Using MACE with MACE-MPA-0, the workflow calculates the density of 11 crystals that contain manganese one by one until it finds a value of 6.3 g/cm³, within 0.2 g/cm³. Already known for every candidate, the mean atomic mass is given in the following table.

<table>
<tr><th>candidate</th><th>structure</th><th>mean atomic mass (u)</th></tr>
<tr><td>MnFeNi2PdPt3</td><td>Amm2</td><td>115.0</td></tr>
<tr><td>NbVMn</td><td>Imma</td><td>66.3</td></tr>
<tr><td>MnFe2Co2Ni7</td><td>Pmmm</td><td>57.9</td></tr>
<tr><td>Mn4CoP</td><td>P4/mcc</td><td>51.6</td></tr>
<tr><td>MnFe2Ni7Pt2</td><td>Pmmm</td><td>80.6</td></tr>
<tr><td>Mn3Ni3Sn2</td><td>Pm</td><td>72.3</td></tr>
<tr><td>LaMnO3</td><td>R-3c</td><td>48.4</td></tr>
<tr><td>NbMn2</td><td>P6_3/mmc</td><td>67.6</td></tr>
<tr><td>ScMn6Ge6</td><td>P6/mmm</td><td>62.3</td></tr>
<tr><td>NaMnPO4</td><td>Pnma</td><td>24.7</td></tr>
<tr><td>VMnAlC</td><td>P-6m2</td><td>36.2</td></tr>
</table>

Since, among crystals that contain manganese, the density has mostly been higher where the mean atomic mass is higher, the workflow takes this into account when choosing the next candidate.

Starting the search, MnFeNi2PdPt3 is calculated first and gives 13.7 g/cm³.

This is too high, so the next candidate should have a lower mean atomic mass. The choice is Mn4CoP, whose mean atomic mass is 51.6 u, and it gives 7.7 g/cm³.

A linear estimate based on the last two results points to a mean atomic mass of about 36.8 u, so VMnAlC, whose mean atomic mass of 36.2 u is nearest among those left, is calculated next. It gives 5.2 g/cm³.

The linear estimate from the last two results is a mean atomic mass of about 43.0 u. Among those left, LaMnO3 lies closest (48.4 u) and gives 6.4 g/cm³.

The result matches the target of 6.3 g/cm³ within the tolerance, so the search stops with this crystal.